### The electron affinity of films that contain phosphorus and the search for a given value

Which of 11 films that contain phosphorus has an electron affinity of 3.729 eV, within 0.060 eV? To find out, I calculated the electron affinity of the candidates one at a time with PBEsol in Quantum ESPRESSO. From earlier calculations, the band gap of every candidate is already known. The values are as follows.

```
candidate,crystal structure,film,band gap (eV)
LiMnPO4(100),I-4,4.8 Å,2.2
GaIn4AsP4(010),Cm,8.2 Å,1.2
Al6SbAsP4(100),–,"8 Å, Sb at the surface",1.1
Al3Ga2AsP4(010),Cm,5.8 Å,0.3
Al4InAs3P2(11-20),R3m,4.0 Å,1.9
AlGa3AsP3(11-20),R3m,5.8 Å,0.3
GaP(11-20),wurtzite,5.7 Å,1.0
Cd2Si2AsP3(11-20),–,"8 Å, As at the surface",0.5
AlIn2SbP2(010),Imm2,4.2 Å,0.9
AlGa4P5(100),I-4m2,5.8 Å,0.3
AlIn4P5(11-20),R3m,4.1 Å,1.8
```

Among films that contain phosphorus, a larger band gap has mostly gone together with a smaller electron affinity in earlier results, and this guided the search.

The search began with Cd2Si2AsP3(11-20), which gave 4.564 eV.

This value is too high. A larger band gap was called for, so I chose GaIn4AsP4(010), at 1.2 eV, which gave 4.008 eV.

On a straight line through the two latest results, the target corresponds to a band gap of about 1.6 eV. Among the remaining crystals, AlIn4P5(11-20) is closest at 1.8 eV. It gave 3.715 eV.

That result identifies the crystal I was looking for, and no further candidates were examined.